### Using strain along [0001] under uniaxial stress to steer B2SbAs (R3m) toward a chosen minimum direct gap

Target: a minimum direct gap of 2.92 eV for B2SbAs (R3m), with a tolerance of 0.01 eV. The setting to vary is the strain along [0001] under uniaxial stress, and the calculations use PBE0@PBE in GPAW. Before these calculations, the structures were relaxed with PBEsol. We can only run the calculations at -3, -1.5, 0, +1.5 and +3 %.

Run one is at -1.5 %. It gives 2.72 eV. Since the value is too low and one run cannot tell the direction, we also run at +1.5 %. The result is 2.87 eV.

Following a straight line through the two latest results, the target should lie near +2.5 %. The run at +3 %, the nearest setting, gives 2.92 eV. That is within the tolerance, and the search ends after three runs.